Target surface energy for InCuAg2 (P3m1): search over thickness of a film with (11-20) faces

The thickness of a film with (11-20) faces is sought at which InCuAg2 (P3m1) has a surface energy of 0.692 J/m², to within 0.003 J/m². The surface energy is calculated with PBEsol using VASP. Runs can be performed at 4.5, 6, 7.4 and 8.9 Å, and at no other setting.

Run 1 is made at 4.5 Å and gives 0.894 J/m². The first run used the extreme setting at one end of the available range, and its value was already too high. Only settings on one side of it could therefore bring the value down, and the next run used 6 Å, which gave 0.781 J/m². The last step went in the right direction but not far enough. The next run, further on at 7.4 Å, gives 0.694 J/m². This is within the tolerance, and the search was stopped after three runs.